At which pressure does the density of LiYZn6P5 (I4mm) come to 4.971 g/cm³, to within 0.009 g/cm³? Calculations with LDA in SIESTA 5.4.2 are used to find out. Calculations are available only at the following settings: 0, 0.5, 1 and 1.5 GPa.

Run 1 at 0 GPa gives 4.904 g/cm³. Given that the present value is too low and that pressure raises the density, the appropriate next setting is 1 GPa. It gives 4.990 g/cm³. Since the results at 0 GPa and 1 GPa bracket the target, 0.5 GPa is tried next and yields 4.947 g/cm³. Settings 0.5 GPa and 1 GPa are adjacent among those available, and the target of 4.971 g/cm³ lies between their results. Neither result is within the tolerance. The closest is that of 1 GPa, at 4.990 g/cm³. Linear interpolation between the two results reaches 4.971 g/cm³ at about 0.78 GPa.